Which of 16 crystals that contain nitrogen has a minimum direct gap of 2.328 eV, within 0.200 eV? The minimum direct gap is calculated for one candidate at a time with PBE+D3(BJ) in VASP. The calculations start from structures that had been relaxed with PBEsol.

The following table gives the mean atomic mass, which is known for all candidates.

| candidate | structure | mean atomic mass (u) |
|---|---|---|
| Ga2InN3 | Cmc2_1 | 49 |
| AlB2N3 | Cmc2_1 | 15 |
| Ge2SiN4 | R3m | 33 |
| Sn3N4 | P6_3/m | 59 |
| K2PNO6 | Pm | 22 |
| Li2SnN2 | P-3m1 | 32 |
| BaLi4N2 | I4_1/amd | 28 |
| Si3N4 | Fd-3m | 20 |
| Si2N2O | Cmc2_1 | 20 |
| AlGa4As4N | I-4m2 | 62 |
| Si3N4 | I-43d | 20 |
| CsCSN | Pnma | 48 |
| SrLi4N2 | I4_1/amd | 20 |
| SiGeN2O | P2_1 | 29 |
| AlN | wurtzite | 20 |
| SiGe5N8 | I-4 | 36 |

Earlier results for crystals that contain nitrogen show that those with a higher mean atomic mass mostly have a smaller minimum direct gap. This tendency guides the choice among the candidates.

A first calculation for Ge2SiN4 yields 2.035 eV. With the result below the target, we continue with SiGeN2O, whose mean atomic mass is lower at 29 u. It gives 3.756 eV. A linear estimate from the last two results places the target near a mean atomic mass of 32 u. The closest remaining candidate is Li2SnN2 (32 u), which yields 2.307 eV. This crystal matches the target of 2.328 eV within the tolerance and is the one that was looked for.